## Setting the density of Zn2CdHgTe4 (R3m) through the choice of biaxial strain in the (0001) plane

Task: find the biaxial strain in the (0001) plane at which Zn2CdHgTe4 (R3m) has a density of 6.291 g/cm³ ± 0.008 g/cm³, using Stillinger-Weber in LAMMPS. Calculations are limited to the settings 0, +0.75, +1.5 and +2.25 %.

At 0 %, the first result is 6.398 g/cm³. The value so far is too high. Since stretching a crystal usually lowers its density, the next setting is +1.5 %, which gives 6.293 g/cm³. That meets the target 6.291 g/cm³ within the tolerance. Search complete after two runs.